Here 11 crystals that contain phosphorus are searched for a volume per atom of 26.72 Å³, within 0.50 Å³, with one candidate at a time calculated by SevenNet-l3i5 in SevenNet. Each candidate's mean atomic mass is known beforehand and appears in the table below.

<table>
<tr><th>candidate</th><th>mean atomic mass (u)</th></tr>
<tr><td>Ni2P (antifluorite)</td><td>49.5</td></tr>
<tr><td>In6SbAs3P2 (P31m)</td><td>91.4</td></tr>
<tr><td>CaCuP (P6_3/mmc)</td><td>44.9</td></tr>
<tr><td>In2PF (P4/nmm)</td><td>69.9</td></tr>
<tr><td>Ga2In2SbP3 (R3m)</td><td>73.0</td></tr>
<tr><td>NbP (WC type)</td><td>61.9</td></tr>
<tr><td>Zn2SiGeP4 (I-4)</td><td>44.4</td></tr>
<tr><td>AlIn3P4 (I-42m)</td><td>61.9</td></tr>
<tr><td>Ga3AsP2 (P3m1)</td><td>57.7</td></tr>
<tr><td>Al2Ga3Sb4P (Imm2)</td><td>78.1</td></tr>
<tr><td>GaIn2As2P (P3m1)</td><td>80.0</td></tr>
</table>

The choice is guided by earlier results for crystals that contain phosphorus: in these, a higher mean atomic mass mostly comes with a larger volume per atom.

1. To begin with, AlIn3P4 is calculated and yields 25.06 Å³.
2. Since the result is too low, the next candidate has a higher mean atomic mass. This is In2PF, at 69.9 u, and it gives 22.03 Å³.
3. Here the rule of thumb fails: In2PF moved the result away from the target, and the mean atomic mass is clearly not all that counts. The search proceeds. Next, because the value is too low, comes GaIn2As2P, whose mean atomic mass of 80.0 u is higher. Its result is 26.63 Å³.

The crystal thus meets the target within the tolerance, and the search ended.